This search determined the share of Si replaced by Ge at which the mean nearest-neighbour distance of Pt2Si (P-62m) equalled 2.43 Å within 0.01 Å, using PET-OMat-S in UPET 0.3.1. Only the settings 0, 33.3, 66.7 and 100 % were open to calculation.

The search began at 66.7 %, where the calculation gave 2.48 Å. The result was too high, and by itself it could not show the direction to take. A run at 100 % followed and gave 2.51 Å. A linear estimate from the last two runs gave about 11 %, and the calculation was therefore made at 0 %, the nearest setting, yielding 2.43 Å. The target of 2.43 Å was thereby met within the tolerance, and the search ended after three runs.